# Determination of the shear strain between [11-20] and [1-100] at which KNbO3 (R3m) attains a specified mean nearest-neighbour distance

The task is to find the shear strain between [11-20] and [1-100] at which KNbO3 (R3m) has a mean nearest-neighbour distance of 2.0699 Å, to within 0.0004 Å. The answer is sought through PBEsol calculations in the unnamed code. The available runs are limited to the settings 0, +0.75, +1.5 and +2.25 %.

The first calculation, at +1.5 %, yields 2.0647 Å. Since the result is too low and its trend with the setting is not yet known, a further run follows at +0.75 %, with 2.0670 Å.

Drawing a straight line through the two latest results gives roughly -0.20 %. The run is made at 0 %, the nearest available, and returns 2.0700 Å. The search concludes at 0 %, where the value of 2.0700 Å satisfies the target of 2.0699 Å, after three runs.